## Finding the pressure that gives Ce3ZrO8 (C2/m) a chosen density

This section searches for the pressure that brings the density of Ce3ZrO8 (C2/m) to 7.68 g/cm³, to within 0.03 g/cm³, using PBEsol calculations in VASP. Only the settings 0, 5, 10 and 20 GPa are available for runs.

At 0 GPa, the first run yields 7.06 g/cm³. It is known that pressure raises the density. As the value obtained so far is too low, the search moves to 10 GPa, and the result there is 7.38 g/cm³. Following a straight line through the last two runs, the target lies near 19.4 GPa. The next run uses 20 GPa, the nearest setting, and gives 7.66 g/cm³. The target, 7.68 g/cm³, is reached within the tolerance, so the search ends.